**Locating a crystal with a given formation energy among crystals that contain zinc**

In this exercise, the formation energy of 10 crystals that contain zinc is calculated one candidate at a time, using optB88-vdW in SIESTA, until one comes within 0.0600 eV/atom of -1.5009 eV/atom. Earlier calculations have already provided the mean nearest-neighbour distance for all the candidates, which are listed here.

```
candidate   structure  mean nearest-neighbour distance (Å)
LiScZn4Ge4       P4mm                                 2.59
Na2Zn          I4/mcm                                 2.95
ZnGeSnO4         Imma                                 2.09
Zn6Se5S            R3                                 2.44
ZnSnSe2          Imma                                 2.67
ZnSnO2           Imma                                 2.09
La2ZnP2Te       P-6m2                                 2.65
CaZn5          P6/mmm                                 2.66
ZnSnS2           Imma                                 2.53
Zn2CdSnO4          Pm                                 2.05
```

In earlier results for crystals that contain zinc, crystals with a larger mean nearest-neighbour distance have usually had a higher formation energy. The search makes use of this trend.

First, CaZn5 is calculated, giving a formation energy of -0.2954 eV/atom. The result is above the target, so we move to a crystal with a smaller mean nearest-neighbour distance. We choose Zn2CdSnO4 (2.05 Å), which gives -1.5101 eV/atom. This is the crystal we were looking for, so the search stops here.